**Screening films that contain germanium for a chosen work function**

We now ask which of 11 films that contain germanium has a work function of 4.43 eV, within 0.03 eV, calculating the work function for one candidate at a time with PBEsol in GPAW.

Before starting, we list the mean nearest-neighbour distance of each candidate, which is known from earlier calculations.

\begin{tabular}{lrrr}
\hline
candidate & crystal structure & film & mean nearest-neighbour distance (Å) \\
\hline
Ta3Si2Ge4(001) & C2 & 20.0 Å & 2.5994 \\
Ge3Sn2C(11-20) & P3m1 & 5.9 Å & 2.2686 \\
Si2Ge5C(11-20) & P3m1 & 5.7 Å & 2.2378 \\
Ni2SiGe(110) & Pmm2 & 6.8 Å & 2.3323 \\
Co2NiGe(110) & Heusler & 5.9 Å & 2.3865 \\
YAuGe(11-20) & P6\_3mc & 8.8 Å & 2.6650 \\
CoPtSiGe(100) & P2\_1 & 8.9 Å & 2.3443 \\
PtGe2(001) & Pnnm & 5.8 Å & 2.4251 \\
Be2GaCo4Ge(11-20) & R-3m & 9.6 Å & 2.3157 \\
NbWSi2Ge2(100) & C2/m & 4.1 Å & 2.5379 \\
NbGe2(0001) & P6\_222 & 6.8 Å & 2.6681 \\
\hline
\end{tabular}

For films that contain germanium, earlier results suggest that the mean nearest-neighbour distance and the work function tend to move in opposite directions: a larger mean nearest-neighbour distance mostly comes with a smaller work function. This helps us choose among the candidates.

1. For the first candidate, YAuGe(11-20), the work function comes to 3.92 eV.
2. As the last result is too low, we pick PtGe2(001), whose mean nearest-neighbour distance of 2.4251 Å is smaller, and find 4.69 eV.
3. The straight line through the two most recent results reaches the target at a mean nearest-neighbour distance of about 2.5061 Å. Choosing the nearest remaining crystal, NbWSi2Ge2(100) with 2.5379 Å, we find 4.44 eV.

With this result inside the tolerance, we have found the crystal we were looking for.